## Tuning the density of CaTi2GeO6 (Fm-3m) through the pressure

Using VASP 6.6.1 at the PBEsol level, I search for the pressure that brings the density of CaTi2GeO6 (Fm-3m) to 4.651 g/cm³, with a tolerance of 0.010 g/cm³. For this question I was limited to 0, 3, 6 and 9 GPa.

A first calculation at 0 GPa results in 4.456 g/cm³. At this point my result was too low. It is known that pressure raises the density, so the next setting I chose was 3 GPa, and it yielded 4.524 g/cm³.

The last two runs, joined by a straight line, put the target at roughly 8.6 GPa. At 9 GPa, the nearest available setting, I find 4.650 g/cm³. The result agrees with 4.651 g/cm³ within the tolerance, which concluded the search. In total I made three runs.

The runs are summarized below in the order in which they were made.

| pressure (GPa) | density (g/cm³) |
|---|---|
| 0 | 4.456 |
| 3 | 4.524 |
| 9 | 4.650 |